Selecting one of the crystals that contain nickel by its formation energy

We have 8 crystals that contain nickel. We want one whose formation energy is -0.2652 eV/atom, give or take 0.0100 eV/atom. The formation energy comes from PBE calculations in GPAW, one crystal after another.

Each candidate has a known mean atomic mass, as follows:

| candidate | mean atomic mass (u) |
|---|---|
| MnFeNi3Pt3 (P4mm) | 109.01 |
| CoNi2Pt (P2/m) | 92.85 |
| Mn2ZnAl4Ni (Pmmm) | 42.73 |
| Fe3NiB4 (Cm) | 33.68 |
| CoNi2RuSi8 (P2/m) | 41.84 |
| MnFeNi4Pd2 (P-4m2) | 69.80 |
| FeCoNiPd (P31m) | 69.97 |
| MnFe2Ni3 (P2/m) | 57.12 |

Among crystals that contain nickel, earlier results link mean atomic mass and formation energy: those with a higher mean atomic mass mostly have a higher formation energy. This helps us pick.

We start with MnFe2Ni3. The result is -0.0305 eV/atom.

Since the result is too high, we choose a crystal with a lower mean atomic mass. This is Fe3NiB4, at 33.68 u. Its result is -0.3273 eV/atom.

A straight line through the last two results reaches the target at a mean atomic mass near 38.58 u. The closest candidate still left is CoNi2RuSi8 (41.84 u), which gives -0.3713 eV/atom.

CoNi2RuSi8 breaks the rule of thumb. Its result moved away from the target. Clearly mean atomic mass is not the only factor. We go on. Since the result is too low, we choose a crystal with a higher mean atomic mass. This is Mn2ZnAl4Ni, at 42.73 u. Its result is -0.2705 eV/atom.

This is the crystal we wanted. It took four runs.